Calculations with PBEsol in VASP 6.6.1 are used to find out which biaxial strain in the (0001) plane brings the band gap of Si7Ge (R3m) to 0.36 eV, to within 0.01 eV. It should be kept in mind that runs are possible only at -2.25, -1.5, -0.75 and 0 %.

A first run is made at 0 %, and it gives 0.42 eV.

Since the first result was too high and it came from the setting at the very end of the range, the search had to move in the only direction left. This led to -0.75 %, which gave 0.36 eV. The result is within the tolerance, so the search is complete after two runs.